# Finding the share of N replaced by C that gives HfTi2Nb3N6 (C2/m) a chosen volume per atom

At which share of N replaced by C does the volume per atom of HfTi2Nb3N6 (C2/m) come to 10.785 Å³, within 0.030 Å³? This is answered with PBEsol in the unnamed code. Values can be obtained at 0, 16.7, 50, 83.3 and 100 %, but not in between.

At 100 %, the first run gives 10.858 Å³. Too high a result at the end of the range leaves only one direction open. The first run gave such a result. The next run therefore uses 50 %. It yields 10.603 Å³. A straight line through the last two runs reaches the target at about 86 %. The nearest setting available is 83.3 %. It gives 10.777 Å³. This is within the tolerance. The search ends here.